Which biaxial strain in the (001) plane brings the band gap of La2NCl3 (Ibam) to a set value?

We look for the biaxial strain in the (001) plane that brings the band gap of La2NCl3 (Ibam) to 4.65 eV, with a tolerance of 0.01 eV. Each run uses HSE06@PBE in GPAW. A separate PBEsol relaxation fixed the crystal structures before this step. Only the settings -0.5, 0, +0.5 and +1 % are available for runs.

A first calculation at 0 % gives 4.70 eV. That is too high, and one run does not show which way to go, so the second run uses +1 %. It gives 4.76 eV. A straight line through the last two runs reaches the target at about -0.83 %. The nearest available setting is -0.5 %, which gives 4.65 eV. That meets the target within the tolerance. The search ends here, after three runs.